Target for ZnSiPbS4 (R3m): a mean nearest-neighbour distance of 2.440 Å, within 0.002 Å. I change the pressure and calculate each setting with optB88-vdW in CP2K 2026.2. I can only run the calculations at 0, 1.5, 3, 4.5 and 6 GPa.

Starting at 0 GPa, I get 2.452 Å.

The current value is too high, and pressure usually brings the atoms closer together. That points me to 3 GPa, which came out at 2.431 Å.

The linear estimate from the last two runs is about 1.7 GPa. I used 1.5 GPa, the closest setting, and got 2.441 Å.

This is within tolerance, so the search ends after three runs.

Here are all the runs described above, in the order I made them.

| pressure (GPa) | mean nearest-neighbour distance (Å) |
|---|---|
| 0 | 2.452 |
| 3 | 2.431 |
| 1.5 | 2.441 |